The target is a change in volume per atom of 6.03 %, with a tolerance of 0.10 %, and the candidates are 10 cadmium-doped crystals. Their change in volume per atom is calculated one by one with HSE06 in the unnamed code. Earlier calculations give the distance to the site's neighbours for each candidate, as shown in the following table.

| candidate | crystal structure | defect | mean distance to neighbours (Å) |
|---|---|---|---|
| GaMo2C | P6_3/mmc | Cd-doped, cell of 32 atoms | 2.9517 |
| ZnWO4 | P2/c | Cd-doped, cell of 24 atoms | 2.2485 |
| TiAg | P4/nmm | Cd-doped, cell of 32 atoms | 2.9563 |
| Ti3Au | Pm-3n | Cd-doped, cell of 64 atoms | 2.8841 |
| WN | WC type | Cd-doped, cell of 36 atoms | 2.3337 |
| ScInPdPt | F-43m | Cd-doped, cell of 32 atoms | 2.8528 |
| ZnGa2S4 | P-42m | Cd-doped, cell of 28 atoms | 2.5103 |
| AlPt3 | Cu3Au type | Cd-doped, cell of 32 atoms | 2.8112 |
| Mg2TaPt3 | P4/mmm | Cd-doped, cell of 24 atoms | 2.8431 |
| Li2O | antifluorite | Cd-doped, cell of 48 atoms | 2.2843 |

Earlier results suggest a useful rule for cadmium-doped crystals: where the distance to the site's neighbours is larger, the change in volume per atom is mostly smaller. The search followed this rule in choosing candidates.

1. The first candidate is Cd-doped AlPt3, and its change in volume per atom comes out as 1.19 %.
2. The value falls short of the target, and the search therefore moves to a smaller distance to the site's neighbours. For Cd-doped Li2O, with a distance to the site's neighbours of 2.2843 Å, the result is 6.03 %.

Since this lies within the tolerance, the crystal in question is the one sought, and the search stops after two runs.